Among 10 crystals that contain nickel, the one with a maximum zone-centre phonon frequency without LO shift of 334.1 cm⁻¹, within 4.0 cm⁻¹, is sought. The maximum zone-centre phonon frequency without LO shift is calculated with PET-OMat-S in UPET for one candidate at a time. The following table gives the known mean atomic mass of every candidate.

```
candidate   structure  mean atomic mass (u)
Li2Zn4NiPt       R-3m                 66.15
Co6NiCu            Pm                 59.48
CoNiRu2          R-3m                 79.94
Fe2Ni3Au3        Pmmm                109.83
Sc2NiSe4       spinel                 66.36
MnCo3Ni           R3m                 58.09
AlFeCoNi         P4mm                 50.11
Al4CoNi2Ag     P4/mmm                 49.01
Zn3Ni3Ge2          Pm                 64.68
BaCoNiAs2       I-4m2                 80.96
```

Earlier results for crystals that contain nickel show that those with a higher mean atomic mass mostly have a lower maximum zone-centre phonon frequency without LO shift. This is used to guide the choice of candidates.

1. The search starts with Zn3Ni3Ge2, which gives 230.3 cm⁻¹.
2. The last result falls short of the target. A candidate with a lower mean atomic mass is therefore calculated: Al4CoNi2Ag (49.01 u), which yields 336.3 cm⁻¹.

The target is thereby met within the tolerance, and this crystal is taken as the one looked for.